The biaxial strain in the (001) plane required for the volume per atom of Pb2SeS (P4/mmm) to reach 28.2 Å³, within a tolerance of 0.1 Å³, is located by a series of r2SCAN runs in VASP. No settings other than -1.5, -0.75, 0, +0.75 and +1.5 % were available for the calculations.

A value of 28.9 Å³ results from the initial calculation at +1.5 %.

The current value was too high. Given that stretching a crystal usually gives it more volume, a run at +0.75 % was carried out, and 28.5 Å³ was found.

From a straight line through the two most recent results, the target is expected at about +0.19 %. At 0 %, the nearest available setting, 28.1 Å³ is obtained.

With this value, the target of 28.2 Å³ is reached within the tolerance after three runs, and the search was stopped.